The question is at which biaxial strain in the (0001) plane the density of Hf6NiSb2 (P-62m) reaches 12.136 g/cm³, within 0.010 g/cm³. I answered it with PET-OMat-S calculations in UPET. Runs are restricted to the following settings: -1, -0.5, 0, +0.5 and +1 %.

Starting at 0 %, the result is 12.192 g/cm³. So far the value is too high. The next setting follows from the fact that stretching a crystal usually lowers its density, which points to +0.5 %. Its result is 12.140 g/cm³. That result is within the tolerance of the target, which ends the search.